Calculations with rev-vdW-DF2 in VASP are used to find, among 12 crystals of two elements, one with a density of 3.1 g/cm³ within 0.3 g/cm³. Each calculation treats a single candidate.

The mean atomic mass of each candidate is already known and is listed in the following table.

```json
[
  {"candidate": "PtSi (Pnma)", "mean atomic mass (u)": 111.6},
  {"candidate": "TiGe3 (I4/mmm)", "mean atomic mass (u)": 66.4},
  {"candidate": "PdBr2 (C2/c)", "mean atomic mass (u)": 88.7},
  {"candidate": "AlI (C2/m)", "mean atomic mass (u)": 76.9},
  {"candidate": "GaTe (R-3m)", "mean atomic mass (u)": 98.7},
  {"candidate": "TiAl (CsCl type)", "mean atomic mass (u)": 37.4},
  {"candidate": "AlN (P-6m2)", "mean atomic mass (u)": 20.5},
  {"candidate": "TaO2 (CdI2 type)", "mean atomic mass (u)": 71.0},
  {"candidate": "FeSe (zinc blende)", "mean atomic mass (u)": 67.4},
  {"candidate": "CrCl3 (R-3)", "mean atomic mass (u)": 39.6},
  {"candidate": "TlBr (CsCl type)", "mean atomic mass (u)": 142.1},
  {"candidate": "SnC (P-6m2)", "mean atomic mass (u)": 65.4}
]
```

Within crystals of two elements, those with a higher mean atomic mass have in earlier results mostly shown a higher density. The next candidate is chosen with this in mind.

The search begins with TiGe3. Its density is 6.4 g/cm³. The value lies above the target. Choosing a lower mean atomic mass, the next candidate is AlN at 20.5 u, giving 2.9 g/cm³. The crystal thus meets the target of 3.1 g/cm³, and no further candidate is examined.